# Matching a target linear thermal expansion coefficient at 300 K within crystals that contain hafnium

To find a crystal among 14 crystals that contain hafnium with a linear thermal expansion coefficient at 300 K of 11.35 ×10⁻⁶/K to within 0.20 ×10⁻⁶/K, sequential PET-OMAD-S calculations were carried out in UPET.

The bulk modulus of each candidate, known from earlier calculations, is listed below.

```
candidate       structure  bulk modulus (GPa)
ZrHf3N4            P4/mmm                 261
Hf2Ni2GeSn          P-4m2                 138
Hf3TiN4             Pm-3m                 248
HfAl3B8            P6/mmm                 192
HfPdSn       half-Heusler                 136
HfRuSi               Pnma                 187
HfInPd2           Heusler                 151
HfPt                 Cmcm                 181
Hf3SiO8              Immm                 222
HfAl3              I4/mmm                 104
MgHf2B6              R-3m                 206
Hf4Ni4GeSn3         P-43m                 132
HfNb3B8            P6/mmm                 255
ZrHf3Ni4Sn4         P-43m                 125
```

Among crystals that contain hafnium, a higher bulk modulus had mostly gone with a smaller linear thermal expansion coefficient at 300 K in earlier results, and this was used to select the next candidate. First, 8.06 ×10⁻⁶/K was obtained for HfRuSi. This result was too low, so a crystal with a lower bulk modulus was taken next: HfAl3, with 104 GPa, gave 11.38 ×10⁻⁶/K. This crystal was accordingly the one sought, and no further candidates were examined after two runs.